**Screening crystals of three elements for a target minimum direct gap**

One candidate at a time, SG4 calculations in VASP give the minimum direct gap of 10 crystals of three elements, until one reaches 0.9 eV within 0.1 eV. Earlier calculations provide the volume per atom for the candidates as follows.

```
candidate,structure,volume per atom (Å³)
SrZn2As2,P-3m1,21.819
AlAgO2,R-3m,10.933
MgGeP2,I-42d,21.720
ZrSiO4,I4_1/amd,10.903
ZnSnP2,I-42d,22.157
MgZn2O3,P-3m1,9.611
Cu2SiS3,Cmc2_1,16.990
ScIn3C3,P6_3/mmc,15.114
LaAlO3,R-3c,10.748
Ba2Cu2O3,C2/m,20.528
```

The choice of candidate follows a trend from earlier results for crystals of three elements: where the volume per atom is larger, the minimum direct gap is mostly smaller. The first candidate is LaAlO3, with a minimum direct gap of 3.9 eV. Since the value is above the target, a crystal with a larger volume per atom is chosen next. This is MgGeP2, at 21.720 Å³, and it gives 1.2 eV. Too high. The next candidate, ZnSnP2, has a larger volume per atom of 22.157 Å³ and gives 0.9 eV. That is within the tolerance, which ends the search with this crystal.